Which of 16 crystals of three elements has a net spin moment per atom of 0.81 μB, within 0.06 μB? We calculate the net spin moment per atom with MS2 in VASP 6.6.1, one candidate at a time. All calculations start from crystal structures relaxed with PBE.

For each candidate, the density of states near the Fermi level is already known from earlier calculations. The values are collected in the following table.

| candidate | structure | DOS within 0.2 eV of the Fermi level (states/eV per atom) |
|---|---|---|
| Mn2FeIr | Heusler | 0.60 |
| NbCrN2 | P3m1 | 0.51 |
| NbV2Zn | Ama2 | 0.97 |
| Zr2FeB2 | P4/mbm | 0.19 |
| Mn6GePb | P4/mmm | 0.61 |
| VHI | P6_3/mmc | 0.68 |
| CsMn2P2 | I4/mmm | 0.52 |
| Al2CoNi | P4/mmm | 0.27 |
| Mn3FeSb4 | P2/m | 0.45 |
| MnIr3N | Pm-3m | 0.82 |
| Fe2Ni5Pt | Pmmm | 0.61 |
| NaDyS2 | R-3m | 0.67 |
| Co6WMo | P-6m2 | 0.57 |
| Hf3V2N5 | Immm | 0.30 |
| Al5CoAg2 | P-3m1 | 0.39 |
| Nb2Co3Ag | R-3m | 1.02 |

We can use what earlier results tell us about crystals of three elements. In these, the ones with a higher density of states near the Fermi level mostly also have a larger net spin moment per atom, and this steers the search.

The search opens with Al2CoNi, whose calculated net spin moment per atom is 0.27 μB. We are too low, which points to a crystal with a higher density of states near the Fermi level. With 0.51 states/eV per atom, NbCrN2 fits, and it gives 0.38 μB. Too low. The next candidate should have a higher density of states near the Fermi level, so we pick VHI, with 0.68 states/eV per atom, and get 1.00 μB. Too high. The next candidate should have a lower density of states near the Fermi level, so we pick Mn2FeIr, with 0.60 states/eV per atom, and get 1.76 μB. With Mn2FeIr we ended up further from the target, contrary to the rule of thumb. Clearly density of states near the Fermi level does not decide everything, and we continue. We are too high, which points to a crystal with a lower density of states near the Fermi level. With 0.52 states/eV per atom, CsMn2P2 fits, and it gives 0.80 μB. This is the crystal that meets the target, found after five runs.